# Searching scandium vacancies for a given defect formation energy

I look among 12 scandium vacancies for one with a defect formation energy of -3.17 eV, within 0.40 eV. Each candidate is calculated separately with r2SCAN in the unnamed code.

For each candidate, the outward shift of the neighbours is known from earlier work, and I collect the values in the following table.

| candidate | crystal structure | defect | mean outward shift of neighbours (Å) |
|---|---|---|---|
| ScZrAgSe4 | Imma | Sc vacancy, cell of 27 atoms | 0.0 |
| Sc3GeN2 | P6_3/mmc | Sc vacancy (6-fold site), cell of 35 atoms | 0.2 |
| Sc3Al2GaN6 | R3 | Sc vacancy, cell of 23 atoms | 0.0 |
| Sc4Co7Ge6 | Im-3m | Sc vacancy, cell of 33 atoms | -0.1 |
| Y2Sc4O9 | R3 | Sc vacancy (5-fold site), cell of 59 atoms | 0.4 |
| Sc8ZrN6 | R-3 | Sc vacancy (6-fold site), cell of 29 atoms | 0.2 |
| SrSc2O4 | Cmcm | Sc vacancy, cell of 41 atoms | 0.2 |
| Sc4Ir7Si6 | Im-3m | Sc vacancy, cell of 33 atoms | -0.1 |
| ScAlO3 | R3c | Sc vacancy, cell of 39 atoms | 0.2 |
| Sc7Cl10 | C2/m | Sc vacancy (site 3 of 4), cell of 50 atoms | -0.2 |
| YScCo4B4 | P4/mmm | Sc vacancy, cell of 39 atoms | 0.0 |
| ScAl3 | Cu3Au type | Sc vacancy, cell of 31 atoms | -0.1 |

Among scandium vacancies, earlier results show that a larger outward shift of the neighbours mostly comes with a higher defect formation energy. So I use the outward shift of the neighbours to decide which candidate to try.

The first candidate is the Sc vacancy in Sc3Al2GaN6, and its defect formation energy comes out as 10.13 eV. I need a lower value, so I go to a crystal with a smaller outward shift of the neighbours. For the Sc vacancy in Sc7Cl10, with -0.2 Å, I get -3.19 eV. This is the crystal I was after, which ends the search.